**Which of the crystals that contain sodium has the required Debye temperature**

Target: a Debye temperature of 255.73 K, within 8.00 K. Candidates: 10 crystals that contain sodium. Method: MACE-MPA-0 in MACE 0.3.16, one crystal per run.

Previous calculations provide the volume per atom for every candidate:

| candidate | structure | volume per atom (Å³) |
|---|---|---|
| Na2TaAsO6 | R-3 | 11.07 |
| NaCdAgSiS4 | I-4 | 23.98 |
| Na4ClF3 | Pm-3m | 16.55 |
| NaLiY2Se4 | C2/m | 24.85 |
| NaLiAl2S4 | C222_1 | 22.33 |
| NaLaHf2O6 | P4/mmm | 13.84 |
| NaLiTa2S6 | Cmmm | 20.84 |
| Na3TaH6O7 | R3 | 10.40 |
| NaCuO | P4/mmm | 15.00 |
| NaTa2BiO6 | Fm-3m | 13.09 |

We rely on a trend seen earlier for crystals that contain sodium: where the volume per atom is larger, the Debye temperature is mostly lower. This helps decide which candidate comes next.

Run 1: NaLaHf2O6, giving 454.64 K. To bring the value down toward the target, we try a larger volume per atom. NaLiY2Se4, at 24.85 Å³, gives 257.43 K. This crystal meets the target of 255.73 K within the tolerance, so it is the one we were looking for, found after two runs.